The isotropic strain required for a given pressure of W2C (P-3m1)

This entry determines the isotropic strain at which W2C (P-3m1) attains a pressure of -37 GPa, within a tolerance of 2 GPa. The calculations use PBE+D3(BJ) and were run in the unnamed plane-wave code. Only the settings -4.44, +1.88, +4.03 and +5.35 % are accessible to calculation.

At +4.03 %, the starting point, the result is -30 GPa. The value obtained so far is too high. Since compressing the lattice raises the pressure, the next run is made at +5.35 %, which gives -36 GPa. It agrees with the target of -37 GPa within the tolerance, which concludes the search.